### Finding the share of Nb replaced by Ta at which NbMo2 (Fmmm) reaches a target lattice parameter b

The question addressed here is which share of Nb replaced by Ta brings the lattice parameter b of NbMo2 (Fmmm) to 4.5274 Å, to within 0.0005 Å, and it is answered by a series of PET-MAD-S 1.6 calculations with UPET. Within the present set of calculations, the setting can take only the values 0, 8.33, 12.5 and 25 %, and values in between are not accessible.

A first calculation at 12.5 % gives a value of 4.5287 Å.

The first value is above the target, and to learn which direction to take, we perform a second run at 8.33 %, where the result is 4.5271 Å.

Since this falls inside the tolerance, the search ends, after two runs in total.

Interpolation between the results places the exact value of 4.5274 Å at about 9.11 %.